At which biaxial strain in the (001) plane does the volume per atom of GeSnO2 (P4mm) reach 16.852 Å³, within 0.050 Å³? Calculations with rVV10 in the unnamed plane-wave code answer this. The possible settings are -4.5, -3, -1.5 and 0 %. Values between them were not calculated.

A first calculation at -3 % yields 16.203 Å³. The result so far was too low. Since stretching a crystal usually gives it more volume, the next run used 0 %. It gave 16.820 Å³. The value is within the tolerance of the target, so the search stopped.